This memo records a search among 13 crystals of space group Fm-3m that contain oxygen for a Debye temperature of 459.0 K within 9.0 K, calculating one candidate at a time with SevenNet-0 in SevenNet.

The candidates and their known mean atomic mass values are as follows.

```
candidate,mean atomic mass (u)
Ba2TiRuO6,52.0
Ba2HfTaO6,73.0
BaSrNb2O6,50.7
NbVAg2O6,45.6
CaSb2O6,42.2
K2NbSbO6,38.9
Ba2TiTaO6,59.9
Ba2ZrTaO6,64.3
Ca6TiO8,27.8
In6IrSi2O8,62.7
Ca2TiMnO6,27.9
Ba2ZrRuO6,56.3
BaSrTa2O6,68.3
```

For crystals of space group Fm-3m that contain oxygen, earlier results show that those with a higher mean atomic mass mostly have a lower Debye temperature. The next candidate is chosen on this basis.

Starting with Ba2ZrRuO6, the calculated Debye temperature is 447.6 K. To raise the value, a crystal with a lower mean atomic mass is taken: BaSrNb2O6, at 50.7 u. Its result is 479.2 K. A straight line through the last two results places the target at a mean atomic mass of about 54.3 u. Of the remaining candidates, Ba2TiRuO6 is nearest, at 52.0 u, and gives 467.1 K. This is the crystal sought, and the search ends.